The question was what biaxial strain in the (0001) plane brings the density of NaCNO (R3m) to 1.873 g/cm³, give or take 0.005 g/cm³. I searched for the answer with WC in GPAW 26.7.0. Runs are possible only at -1.2, 0, +1.2 and +2.4 %.

My first run, at +2.4 %, gave 1.805 g/cm³. The last result was too low, and since stretching a crystal usually lowers its density, 0 % was the sensible next setting. That run gave 1.873 g/cm³. That falls within the tolerance, so I did not need further runs. It took two runs in all.